The task is to find, among 13 crystals that contain nickel, a crystal whose density is 5.95 g/cm³, with a tolerance of 0.20 g/cm³. Each candidate is calculated in turn using PBEsol in SIESTA. The mean atomic mass is already known for every candidate and is listed in the table below.

| candidate | structure | mean atomic mass (u) |
|---|---|---|
| Li4NiHg2Sn | R3m | 75.79 |
| Na2NiO2 | Immm | 27.33 |
| HfTaNi6 | P-6m2 | 88.95 |
| NaNiTe2 | C2/c | 84.22 |
| Li2NiCuO4 | I-4m2 | 25.01 |
| AlCo2Ni | I4/mmm | 50.89 |
| Ti2Ni3PtSi2 | Pm | 65.38 |
| NiAuSn8 | C222 | 120.53 |
| ZrTiTaNiSi4 | Pm | 61.38 |
| CoNiGe2 | Pmc2_1 | 65.72 |
| InCo2Ni | I4/mmm | 72.84 |
| AlNi | Pmmn | 42.84 |
| Ni2AsP | C2/m | 55.82 |

For crystals that contain nickel, previous results indicate that the density is mostly higher where the mean atomic mass is higher. The search makes use of this when choosing the next crystal.

1. The first candidate is Li4NiHg2Sn, whose density comes out as 7.94 g/cm³.
2. The result is above the target. We therefore move to a lower mean atomic mass and take AlCo2Ni (50.89 u), which gives 7.65 g/cm³.
3. As the result lies above the target, the next choice is Na2NiO2, with a lower mean atomic mass of 27.33 u. It gives 3.71 g/cm³.
4. From the last two results, a straight line suggests a mean atomic mass of about 40.72 u. The remaining candidate closest to this is AlNi (42.84 u), giving 5.95 g/cm³.

That matches the target, 5.95 g/cm³, and the search ends here.